The strain normal to the plane of CdO (rock salt) is to be brought to 0.952 %, with a tolerance of 0.200 %, by varying the biaxial strain in the (001) plane. All values are obtained from LDA calculations in CP2K 2026.2. Calculations can be carried out at the following settings only: -2, -1, +1 and +2 %.

A first run is made at −2 %, and a value of 2.155 % is obtained.
It is known that a crystal that is stretched in a plane usually gets thinner across it. With the current value too high, the setting is therefore moved to +1 %, and −0.983 % is obtained.
A straight-line estimate from the last two runs gives approximately −0.8 %. The nearest possible setting, −1 %, is taken, and a value of 1.051 % results.
Since this lies within the tolerance, no further run is needed.